At what biaxial strain in the (001) plane does the volume per atom of Al4CoNi2Pt (I4/mmm) reach 12.719 Å³, within 0.005 Å³? Calculations with PBE in Quantum ESPRESSO 7.5 are used to answer this. Results can be obtained at -1.5, -1, -0.5 and 0 % and at no other setting.

The initial run is made at 0 % and gives 12.785 Å³.
The last value was too high, and stretching a crystal usually gives it more volume. Accordingly, −1 % is tried next and yields 12.717 Å³.
That result lies within the tolerance, and the search is complete.